The aim is to find the biaxial strain in the (0001) plane at which MoSeS (P-6m2) has a band gap of 0.38 eV, within 0.02 eV. Each run is an LDA calculation in FLEUR. The crystal structures had been relaxed beforehand with PBE+D3(BJ). No settings other than -0.75, 0, +0.75 and +1.5 % can be run.

A first calculation at +0.75 % yields 0.51 eV. Since one run cannot show the direction, and the value is above the target, the next run is at 0 %. It yields 0.65 eV. A straight line through the last two runs reaches the target at about +1.45 %. The nearest available setting is +1.5 %, which gives 0.37 eV. This is within the tolerance, and the search ends after three runs.